# Strain along [010] under uniaxial stress as a means of setting the volume per atom of MgSiO3 (C2/c)

The aim here is to find the strain along [010] under uniaxial stress for which MgSiO3 (C2/c) has a volume per atom of 10.77 Å³, within 0.01 Å³, using PBEsol calculations in VASP 6.6.1. Runs are limited to -2, -1, 0, +1 and +2 %, and no intermediate settings are available.

The initial calculation at 0 % yields 10.82 Å³. Physically, stretching a crystal usually gives it more volume. As the value so far is too high, the next run was made with -1 %, which yields 10.77 Å³. This agrees with the target of 10.77 Å³ within the tolerance, and the search ends after two runs.